The target was a density of 11.1 g/cm³, with a tolerance of 0.3 g/cm³, and the candidates were 16 crystals that contain iron. Each run used PBEsol in VASP and covered a single candidate. Before any runs were made, the mean atomic mass of every candidate was available, and the table listed it.

```json
[
  {"candidate": "Fe2NiPt", "structure": "P4mm", "mean atomic mass (u)": 91.37},
  {"candidate": "FePd6Pt", "structure": "P4/mmm", "mean atomic mass (u)": 111.18},
  {"candidate": "CeFePO", "structure": "P4/nmm", "mean atomic mass (u)": 60.73},
  {"candidate": "FeAgO2", "structure": "R-3m", "mean atomic mass (u)": 48.93},
  {"candidate": "Fe3Ni", "structure": "C2/m", "mean atomic mass (u)": 56.56},
  {"candidate": "Fe6AgSn4", "structure": "R-3m", "mean atomic mass (u)": 83.43},
  {"candidate": "FeNiO2", "structure": "P4/mmm", "mean atomic mass (u)": 36.63},
  {"candidate": "FeNiAsBr", "structure": "P3m1", "mean atomic mass (u)": 67.34},
  {"candidate": "Mn3Fe8Co", "structure": "R32", "mean atomic mass (u)": 55.88},
  {"candidate": "Fe7Pd6Pt", "structure": "P4/mmm", "mean atomic mass (u)": 87.47},
  {"candidate": "FeSbSe3", "structure": "R3c", "mean atomic mass (u)": 82.90},
  {"candidate": "FeCo", "structure": "Amm2", "mean atomic mass (u)": 57.39},
  {"candidate": "FeMo4S8", "structure": "F-43m", "mean atomic mass (u)": 53.55},
  {"candidate": "NaFeBi2O6", "structure": "R3", "mean atomic mass (u)": 59.28},
  {"candidate": "GaFe6Ge2", "structure": "P-62m", "mean atomic mass (u)": 61.12},
  {"candidate": "Fe3NiSi8", "structure": "Pmmm", "mean atomic mass (u)": 37.58}
]
```

For crystals that contain iron, earlier results indicated that a higher mean atomic mass mostly went with a higher density. We used this to choose among the candidates.

1. Starting with FeMo4S8, we found a density of 5.2 g/cm³.
2. The value lay below the target, so the search moved to a higher mean atomic mass. For FePd6Pt, with 111.18 u, the calculation gave 12.9 g/cm³.
3. Drawing a straight line through the last two results, we estimated that the target lay at a mean atomic mass of about 97.71 u. The closest remaining candidate was Fe2NiPt (91.37 u), which gave 12.5 g/cm³.
4. The last value exceeded the target, so FeSbSe3, with its lower mean atomic mass of 82.90 u, was calculated next, giving 6.2 g/cm³.
5. A straight line through the last two results put the target at a mean atomic mass of about 89.49 u. Of the remaining candidates, Fe7Pd6Pt came nearest, at 87.47 u, and gave 11.0 g/cm³.

This crystal met the target within the tolerance, and the search ended after five runs.